At which pressure does the median optical transition energy of CaAg2S2 (P-3m1) reach 4.982 eV, within 0.020 eV? Calculations with PBEsol in VASP 6.6.1 answer this. Calculations can be run at 0, 5, 10 and 20 GPa and at no other settings.

A first run at 20 GPa yields 5.146 eV.

The first run used an end of the available range and gave a value above the target. Only settings on one side remain, so 5 GPa is run next. It gives 4.979 eV. This meets the target 4.982 eV within the tolerance. The search ends here, after two runs.